Our aim is to find the biaxial strain in the (001) plane at which CuSiP2 (I-42d) has a volume per atom of 18.236 Å³, within 0.030 Å³. To this end we carry out a series of PBE calculations in GPAW. The only settings at which we can run the calculation are -1.2, 0, +1.2 and +2.4 %.

The first run, at +2.4 %, gives 18.576 Å³.

So far the result is too high. Physics tells us that stretching a crystal usually gives it more volume, and following that hint we move to 0 %, where the value comes out at 18.248 Å³.

That falls within the tolerance, so no further runs are needed, and the search is complete after two runs.